Using PBEsol in VASP, we look for the biaxial strain in the (001) plane that brings the band gap of SrWO4 (I4_1/a) to 4.37 eV, allowing a tolerance of 0.01 eV. Calculations are available only at the following settings: -4.5, -3, -1.5 and 0 %.

A first calculation at 0 % gives a value of 4.34 eV.

With the extreme setting already giving too low a value, the search can only proceed in one direction. The next run therefore uses −3 %, and the value it gives is 4.41 eV.

Fitting a straight line to the last two results gives an estimate of about −1.3 %. The nearest available choice is −1.5 %, where the calculation returns 4.37 eV.

With the result now inside the tolerance, the search ends. It required three runs in all.